### Finding the strain along [1-100] under uniaxial stress at which Si3Ge2Sn (P3m1) reaches a target density

Calculations with PBE in VASP were used to determine the strain along [1-100] under uniaxial stress at which Si3Ge2Sn (P3m1) attains a density of 4.00 g/cm³, within 0.01 g/cm³. Within this study, runs can be made at -2, -1, 0, +1 and +2 % and at no other setting.

Starting from −2 %, we obtain 4.09 g/cm³.
At this stage the result was too high. It is known that stretching a crystal usually lowers its density, so 0 % was chosen next, giving 4.05 g/cm³.
At +2 %, the setting closest to the linear estimate of +2.5 %, the result is 4.00 g/cm³.
This lies within the tolerance, and the search for 4.00 g/cm³ ended after three runs.